Which of 12 crystals of space group Pm has a band gap of 2.599 eV, within 0.100 eV? The band gap is calculated with revPBE in VASP, one candidate at a time. The structures used here come from an earlier relaxation with PBEsol. For all candidates, the mean atomic mass is known in advance:

```
candidate   mean atomic mass (u)
In2AsP                      83.9
ZrTi2PdSi4                  50.7
Si8GeSnC10                  26.8
Ta2NiPtSi4                  91.0
Ti2NiPtSi4                  57.7
Si3Ge3N8                    29.6
Al4SnPbO8                   40.1
NiPtMo2Si4                  69.8
Zr2NiPtSi4                  68.6
Ga2AsP                      61.3
AlGaInAs3                   72.7
Al2AsP                      40.0
```

Earlier results for crystals of space group Pm show that those with a higher mean atomic mass mostly have a smaller band gap. This guides the choice of the next candidate. For the first candidate, Al4SnPbO8, the result is 3.723 eV. The result is too high. With a higher mean atomic mass of 57.7 u, Ti2NiPtSi4 is next and gives 0.000 eV. A straight line through the last two results puts the target at a mean atomic mass of about 45.4 u. Of the remaining candidates, ZrTi2PdSi4 comes nearest, at 50.7 u, and gives 0.000 eV. Outcome of the search: no crystal found. The guiding rule, applied to the data collected, narrows the mean atomic mass of the wanted crystal to the range from 40.1 u to 50.7 u. No candidate left untried has a mean atomic mass inside it. Closest so far: Al4SnPbO8, at 3.723 eV.